Tuning the transverse strain of Cu3AuGe4 (P2/m) through the strain along [100] under uniaxial stress

At which strain along [100] under uniaxial stress does Cu3AuGe4 (P2/m) reach a transverse strain of 1.03 %, within 0.10 %? This is answered with PET-OMat-S calculations in UPET 0.3.1. Only the settings -3, -1.5, +1.5 and +3 % are available for calculation.

At +3 %, the first run yields -1.02 %. The last result was too low. The relevant physical fact is that a crystal that is stretched in one direction usually shrinks across it. Accordingly, +1.5 % was chosen next. This run gave -0.52 %. A linear estimate from the last two runs places the target near -3.2 %. The run at -3 %, the nearest available setting, gives 1.02 %. This result matches the target of 1.03 % within the tolerance. The search ends here, after three runs.